### Screening point defects in crystals that contain arsenic by change in volume per atom

The task was to find, among 14 point defects in crystals that contain arsenic, one whose change in volume per atom was -0.7 % within 0.1 %. Candidates were calculated one at a time with r2SCAN in the unnamed code.

Earlier calculations had given the distance to the site's neighbours for every candidate, as listed below.

```
candidate,crystal structure,defect,mean distance to neighbours (Å)
AlGa3AsN3,P3m1,5.56% C,1.976
Ta4As3P,C2,16.7% Ge,2.630
In5As2P3,Cm,16.7% Si,2.567
GaInSbAs,Pmm2,"Zn-doped, cell of 32 atoms",2.564
GaIn3As4,R3m,"Te-doped, cell of 32 atoms",2.820
GaAs,zinc blende,6.25% Sb,2.753
Cu3AsS4,Pmn2_1,"Br-doped, cell of 32 atoms",2.608
Ga2SbAs,P-4m2,"Al-doped, cell of 32 atoms",2.563
Al5Ga2Sb2As5,R3m,"Zn-doped, cell of 42 atoms",2.517
Th4AsP3,Im-3m,"Ge-doped, cell of 32 atoms",3.090
Al4SbAsP2,Pm,"Sn-doped, cell of 32 atoms",2.603
AlGa5SbAs5,P3m1,5% Ge,2.428
Al2In2SbAs3,Pmm2,"P-doped, cell of 32 atoms",2.504
InAs,zinc blende,"W-doped, cell of 32 atoms",2.452
```

For point defects in crystals that contain arsenic, a larger distance to the site's neighbours had mostly come with a larger change in volume per atom in earlier results, so the search followed that trend.

The change in volume per atom of In5As2P3 with 16.7% Si, the first candidate, was -0.2 %.

The value exceeded the target, so we moved to a smaller distance to the site's neighbours and took W-doped InAs (2.452 Å), which gave -0.8 %.

This was the crystal the search had been looking for, found after two runs.